Goal: find the pressure at which the Fermi velocity of Nb (bcc) reaches 5.84 ×10⁵ m/s, within 0.01 ×10⁵ m/s. We run PBEsol calculations in Quantum ESPRESSO. The setup allows runs at 0, 2, 4 and 6 GPa and at no other settings.

At 6 GPa the calculation returns 5.95 ×10⁵ m/s.

Since the first run already uses an extreme setting and its value is too high, the search can only move one way. 4 GPa is next and gives 5.89 ×10⁵ m/s.

We fit a straight line to the last two runs, which hits the target near 2.3 GPa. The run at 2 GPa, closest to that, gives 5.83 ×10⁵ m/s.

That lies close enough to 5.84 ×10⁵ m/s, and the search ends after three runs.